Searching among crystals that contain magnesium for a wanted longitudinal speed of sound

Among 13 crystals that contain magnesium, I searched for the one whose longitudinal speed of sound is 4.036 km/s, with a tolerance of 0.200 km/s. I calculated the longitudinal speed of sound for each candidate in turn using PET-OMat-S+D3(BJ) in UPET 0.3.1. For each candidate, the mean nearest-neighbour distance is known from earlier calculations, as shown in the following table.

<table>
<tr><th>candidate</th><th>structure</th><th>mean nearest-neighbour distance (Å)</th></tr>
<tr><td>Mg3Zn2CdHg2Te8</td><td>C2</td><td>2.70</td></tr>
<tr><td>CsMgSb</td><td>P4/nmm</td><td>3.21</td></tr>
<tr><td>MgZnSi2As4</td><td>I-4</td><td>2.40</td></tr>
<tr><td>MgZn3Hg2Se6</td><td>P31m</td><td>2.50</td></tr>
<tr><td>Mg6Te2Se3S</td><td>P3m1</td><td>2.57</td></tr>
<tr><td>MgMnTe2</td><td>Pmn2_1</td><td>2.72</td></tr>
<tr><td>Mg5ZnHg2Se4S4</td><td>P1</td><td>2.45</td></tr>
<tr><td>Mg2SiSnN4</td><td>Pc</td><td>1.90</td></tr>
<tr><td>MgZn2Te2Se</td><td>I-4m2</td><td>2.59</td></tr>
<tr><td>MgCdHg2SeS3</td><td>Pm</td><td>2.51</td></tr>
<tr><td>MgCdSn2P4</td><td>I-4</td><td>2.52</td></tr>
<tr><td>MgZnIn2Si2N6</td><td>P1</td><td>1.85</td></tr>
<tr><td>Y4MgZnS8</td><td>F-43m</td><td>2.50</td></tr>
</table>

Earlier results for crystals that contain magnesium show that those with a larger mean nearest-neighbour distance mostly have a lower longitudinal speed of sound. I used this to guide my choice. I started with CsMgSb, which gave 2.906 km/s. To bring the result up, I went to MgMnTe2, which has a smaller mean nearest-neighbour distance (2.72 Å). Its result was 3.494 km/s. Using the last two results for a linear estimate, I expected the target at a mean nearest-neighbour distance of about 2.27 Å. Among the remaining crystals, MgZnSi2As4 with 2.40 Å was the nearest, and its result was 5.271 km/s. I drew a straight line through my last two results, which reaches the target at a mean nearest-neighbour distance of roughly 2.62 Å. I therefore chose MgZn2Te2Se, whose mean nearest-neighbour distance is 2.59 Å, and got 3.842 km/s. That meets the target of 4.036 km/s within the tolerance, so this is the crystal I wanted, found after four runs.